Among 10 films with (110) faces, I looked for one with an electron affinity of 3.389 eV to within 0.080 eV. The calculations were done with vdW-DF-cx in SIESTA, one candidate at a time.

Here is the band gap of each candidate, as known from earlier calculations:

| candidate | crystal structure | film | band gap (eV) |
|---|---|---|---|
| AgCl(110) | – | 10 Å, Ag at the surface | 1.0 |
| LiAlF4(110) | P-43m | 5.9 Å | 6.8 |
| CaMgTe2(110) | – | 9 Å, Mg at the surface | 0.9 |
| CaTe(110) | – | 9 Å, Ca at the surface | 1.8 |
| Cu2Ag3Cl5(110) | – | 10 Å, Cu at the surface | 0.8 |
| GaBi(110) | zinc blende | 4.5 Å | 0.7 |
| Li2O(110) | antifluorite | 13.1 Å | 3.6 |
| Si(110) | diamond | 5.8 Å, H-capped | 1.5 |
| SiGe(110) | zinc blende | 3.9 Å, H-capped | 2.3 |
| ZnSnP2(110) | I-42d | 7.9 Å | 0.7 |

For films with (110) faces, earlier results suggest that the band gap and the electron affinity mostly move in opposite directions: a larger band gap tends to mean a smaller electron affinity. I chose the candidates with this in mind.

Starting with CaTe(110), the result was 2.385 eV. Too low, so the search moved to a smaller band gap. The next candidate, GaBi(110) with 0.7 eV, gave 3.573 eV. From the two latest results, a straight line suggests a band gap of roughly 0.9 eV. Among the remaining candidates, CaMgTe2(110) is closest with 0.9 eV. Its result was 4.018 eV. The result for CaMgTe2(110) did not follow the rule of thumb and moved away from the target. The band gap is clearly not the only thing that matters, so I kept going. Since the result is above the target, I moved to a larger band gap and took Si(110) (1.5 eV), which gave 3.431 eV. That matches the target of 3.389 eV within the tolerance, so this is the crystal I was looking for. It took four runs to find it.